Tuning the maximum zone-centre phonon frequency without LO shift of ThZn2 (P6/mmm) through the shear strain between [1-100] and [11-20]

At which shear strain between [1-100] and [11-20] does ThZn2 (P6/mmm) reach a maximum zone-centre phonon frequency without LO shift of 199 cm⁻¹, within 1 cm⁻¹? This is answered with PBEsol calculations in the unnamed code. Only the settings 0, +1.2, +2.4 and +3.6 % are available for calculation.

Starting at 0 %, the result is 195 cm⁻¹.

At the starting setting, which lies at one end of the range, the value came out too low. All remaining candidates lie on one side of this setting. Of these, +1.2 % was run next. Its result is 199 cm⁻¹. The target is met within the tolerance. The search ends with this run.